The search covers 14 crystals that contain bismuth. The target is a mean nearest-neighbour distance of 2.219 Å with a tolerance of 0.050 Å, and each candidate is calculated singly with PET-OMat-S in UPET 0.3.1.

The candidates and their known mean atomic masses are listed below.

```
candidate	structure	mean atomic mass (u)
Cs3KAg2Bi2	Pm	133.9
AlIn3Bi2Sb2	Cm	129.1
TlMo2BiO6	Pmm2	70.1
NaBiSe2	P4/mmm	97.5
Ca6SnBiN2	Fm-3m	59.6
AlPd6BBi	P-6	98.4
SrLaBi	I4/mmm	145.2
Pt2Bi3	P6_3/mmc	203.4
GeBi2Te2S2	Imm2	115.7
TiAlBi2O6	Fm-3m	58.9
LiGe2BiO6	P4/mmm	45.7
Sr7CaIn2Bi2	Fmm2	108.4
AuBiS2	Amm2	117.5
Ga3InBi2N6	P31m	68.8
```

The choice among candidates rests on a trend seen earlier for crystals that contain bismuth. There, a larger mean nearest-neighbour distance mostly accompanies a higher mean atomic mass.

The first candidate is TiAlBi2O6. Its mean nearest-neighbour distance comes out as 2.086 Å.

The target lies above this value. The next crystal should have a higher mean atomic mass, and TlMo2BiO6, at 70.1 u, is chosen. Its result is 2.146 Å.

A straight line through the last two results puts the target at a mean atomic mass of about 83.7 u. Of the remaining candidates, NaBiSe2 comes nearest, with 97.5 u. It gives 2.903 Å.

The search ends without a match. The results so far and the rule that guided the search put the mean atomic mass of the wanted crystal between 70.1 u and 97.5 u. None of the untried candidates falls in that range. The closest result was that of TlMo2BiO6, at 2.146 Å.